At which pressure does the lattice parameter c of Pd6Si2Ge (P-6) reach 3.410 Å, within 0.004 Å? We answer this with PBEsol calculations in GPAW. Only the settings 0, 3, 6 and 9 GPa are available for runs.

The search begins at 9 GPa, which gives 3.361 Å.

The value is too low. Since pressure usually shortens the lattice parameters, the next setting to try is 3 GPa, which gives 3.409 Å. The result is within the tolerance, so no more runs are needed. The search took two runs.